Determination of the biaxial strain in the (100) plane at which BaCu2O2 (I4_1/amd) attains a target band gap

For BaCu2O2 (I4_1/amd), the biaxial strain in the (100) plane giving a band gap of 1.52 eV, with a tolerance of 0.02 eV, was searched for. The calculations were carried out at the r2SCAN level using VASP. No runs can be carried out except at -4.5, -3, -1.5 and 0 %.

A first calculation was made at -4.5 %, yielding 1.30 eV. A value below the target was obtained in the first run, which used a setting at one end of the range. The search is therefore continued on the one remaining side, with -3 %. The result is 1.42 eV. A linear estimate from the two most recent runs gives about -1.7 %. Since -1.5 % is the nearest available setting, it was used. The result was 1.53 eV. The tolerance is met, and the search is concluded with three runs in total.